### Finding the pressure that gives AlAgSe2 (I-42d) the minimum direct gap we want

For AlAgSe2 (I-42d), we look for the pressure that brings the minimum direct gap to 1.711 eV, within 0.020 eV. Each run uses r2SCAN in GPAW. The geometry comes from another method: we relax each crystal structure with PBE before computing anything else. The runs are limited to 0, 1.5, 3 and 6 GPa, and nothing in between.

Our first try is at 0 GPa, and it comes out at 1.623 eV. Starting at an end of the range, we get a value that is too low. That leaves one direction to search in. 1.5 GPa comes next and gives 1.707 eV. That is within the tolerance, so we stop here after two runs.